**Crystals that contain ruthenium screened for minimum optical phonon frequency**

We calculate the minimum optical phonon frequency of 10 crystals that contain ruthenium one after the other with r2SCAN in VASP 6.6.1, until a value lies within 4.00 cm⁻¹ of 97.55 cm⁻¹.

The table below lists the bulk modulus of every candidate, taken from earlier calculations.

```
candidate,bulk modulus (GPa)
RuO2 (rutile),284.00
Al2Ru (Fddd),186.09
PtRu3 (Cu3Au type),323.19
RuSi (P2_13),222.44
AlGaRu2 (Heusler),225.82
RuSb2 (Pnnm),126.75
HfRuSi (Pnma),208.17
Ga2Ru (Fddd),180.64
NiRu (P4/mmm),276.32
TiAlRu2 (Heusler),227.27
```

For crystals that contain ruthenium, earlier results indicate that the minimum optical phonon frequency is mostly higher where the bulk modulus is higher. The choice of candidates follows this trend.

Candidate 1, RuSb2, yields 93.45 cm⁻¹. The result falls short of the target. Moving to a higher bulk modulus, we take Ga2Ru (180.64 GPa), which gives 77.56 cm⁻¹. Against expectation, Ga2Ru moves the result away from the target. The bulk modulus is therefore not the only factor, and further candidates follow. To bring the value up, HfRuSi is chosen for its higher bulk modulus of 208.17 GPa. It yields 94.75 cm⁻¹. This crystal fits the requirement within the tolerance, which completes the search after three runs.